Thickness of a film with (110) faces and the surface energy of NbP (I4_1md)

The task is to find the thickness of a film with (110) faces at which NbP (I4_1md) has a surface energy of 2.489 J/m², to within 0.004 J/m². Calculations with PBEsol, run in Quantum ESPRESSO 7.5, are used for this. For this question, the available settings are 3.5, 5.9, 8.2 and 10.6 Å only.

We begin at 10.6 Å, which yields 2.512 J/m². An extreme setting was used first, and the value it produced is above the target. Because no setting lies further out, the search proceeds inward to 8.2 Å, which gives 2.499 J/m². The change was in the right direction but too small. Going on to 3.5 Å gives 2.412 J/m². Between 3.5 Å and 8.2 Å the value passes the target. The next run, at 5.9 Å, yields 2.490 J/m². The target is reached within the tolerance after four runs, and the search ends here.